The task is to find, among 10 crystals that contain antimony, one whose density is 6.58 g/cm³, within 0.08 g/cm³. Candidates are calculated one after another with revPBE in the unnamed plane-wave code. For each candidate, the mean atomic mass is known in advance:

```
candidate           mean atomic mass (u)
CaSi2Sb2 (P-3m1)                    68.0
GaSb (zinc blende)                  95.7
MnSb (NiAs type)                    88.3
GaSb (I-4m2)                        95.7
InSb (rock salt)                   118.3
TaSbSe (P4/mmm)                    127.2
YSb (rock salt)                    105.3
InSb3 (Fm-3m)                      120.0
InSb (zinc blende)                 118.3
SnSb (rock salt)                   120.2
```

For crystals that contain antimony, earlier results show that the density is mostly higher where the mean atomic mass is higher. We let this guide the search.

We start with YSb. Its density comes out as 5.74 g/cm³. The result is below the target, which points to a crystal with a higher mean atomic mass. For InSb (zinc blende), with a mean atomic mass of 118.3 u, the value obtained is 5.23 g/cm³. The result for InSb (zinc blende) moved away from the target, against the rule of thumb, so the mean atomic mass is not all that counts. The search goes on. Because the result is too low, TaSbSe is calculated next. Its mean atomic mass of 127.2 u is higher, and it yields 8.42 g/cm³. A straight line through the last two results puts the target at a mean atomic mass of about 122.1 u. Of the remaining candidates, SnSb comes closest, with 120.2 u, and gives 6.60 g/cm³. The value is within the tolerance, so the search ends with this crystal after four runs.